Search among 12 crystals of space group R-3m that contain tellurium for one with a density of states near the Fermi level of 0.40 states/eV per atom, with a tolerance of 0.01 states/eV per atom. The density of states near the Fermi level of each candidate is calculated in turn, with PBEsol in GPAW 26.7.0. Known mean nearest-neighbour distances of the candidates, taken from earlier calculations:

| candidate | mean nearest-neighbour distance (Å) |
|---|---|
| CdPbTe2 | 3.057 |
| MgZnTe2 | 2.870 |
| AgBiTe2 | 2.995 |
| Ga2Te3 | 2.780 |
| ZnPbTe2 | 2.945 |
| ZnCrTe2 | 2.777 |
| PtTe | 2.593 |
| Hg2TeS | 2.830 |
| Pd3Bi2Te2 | 2.732 |
| Co3Ge2Te2 | 2.506 |
| CdSnTe2 | 3.037 |
| GeBiTe2 | 3.006 |

Among crystals of space group R-3m that contain tellurium, a larger mean nearest-neighbour distance has mostly gone with a lower density of states near the Fermi level in earlier results, so the choice is made with that in mind. First candidate: Ga2Te3, with a density of states near the Fermi level of 0.34 states/eV per atom. Too low. Next is Pd3Bi2Te2, which has a smaller mean nearest-neighbour distance (2.732 Å), giving 0.40 states/eV per atom. Close enough to 0.40 states/eV per atom. This crystal is the one, found after two runs.